Using UPET 0.3.1 with PET-OMat-S+D3(BJ), runs at several settings were made to find the biaxial strain in the (0001) plane at which the mean nearest-neighbour distance of MoSe2 (P6_3/mmc) is 2.547 Å, within 0.002 Å. Only the settings -3, -1.5, 0, +1.5 and +3 % were available for the runs.

I started with a run at 0 %, which gives 2.526 Å. Physics gives a clear hint here: stretching a crystal usually moves its atoms apart. With the value too low, the next setting to try was +1.5 %, and it produced 2.536 Å.

From a linear estimate based on the last two runs, the target should be reached at about +3.1 %. Running at the nearest available setting, +3 %, gives 2.547 Å. That is within the tolerance, so this run concluded the search.

The table below lists all of the runs described above, in the order in which they were carried out.

| strain (%) | mean nearest-neighbour distance (Å) |
|---|---|
| 0 | 2.526 |
| 1.5 | 2.536 |
| 3 | 2.547 |